To find which of 12 crystals of space group C2/m that contain tin has a mean nearest-neighbour distance of 2.59 Å within 0.03 Å, candidates are calculated singly with SevenNet-0 in SevenNet.

For each candidate, the mean atomic mass is known in advance:

\begin{tabular}{lr}
\hline
candidate & mean atomic mass (u) \\
\hline
Ti5SnP6 & 45.3 \\
Sr2ZrSnO6 & 48.1 \\
Ti5SnN6 & 36.8 \\
Cu4SiSnO8 & 37.8 \\
HfRuSn2O6 & 61.3 \\
MgSnO3 & 38.2 \\
CoNiCu4Sn2 & 76.2 \\
MgZn2SnO4 & 42.2 \\
GeSnO4 & 42.6 \\
ZnSnO3 & 46.4 \\
Ti5SnAs6 & 67.3 \\
Al2Ga2SnO8 & 33.9 \\
\hline
\end{tabular}

Among crystals of space group C2/m that contain tin, a higher mean atomic mass has mostly gone with a larger mean nearest-neighbour distance in earlier results. The search uses this to pick the next candidate.

1. For Ti5SnP6, the first candidate, the mean nearest-neighbour distance comes out as 2.50 Å.
2. Since the value is below the target, Sr2ZrSnO6 is chosen for its higher mean atomic mass of 48.1 u. Its result is 2.18 Å.
3. Against expectation, Sr2ZrSnO6 gives a value further from the target. The mean atomic mass is not the whole story, and further candidates follow. Since the value is below the target, Ti5SnAs6 is chosen for its higher mean atomic mass of 67.3 u. Its result is 2.61 Å.

This is the crystal that was looked for, and the search ends.